Our task is to find the strain along [010] under uniaxial stress that brings the uniaxial stress of HgPtO2 (P2_1/c) to -0.69 GPa, within 0.07 GPa. Each trial is a calculation with PBEsol, run in VASP 6.6.1. Not every setting can be computed. The runs are limited to -2, -1, +1 and +2 %.

We start at -1 %. The result is -0.36 GPa. Here the result is too high. Since more stretching needs more tensile stress, we can tell where to look rather than guess. The next run uses -2 %, and it yields -0.72 GPa. That value is near enough to the target, so we stop after two runs. The runs can also be interpolated. This gives about -1.92 % as the setting for exactly -0.69 GPa.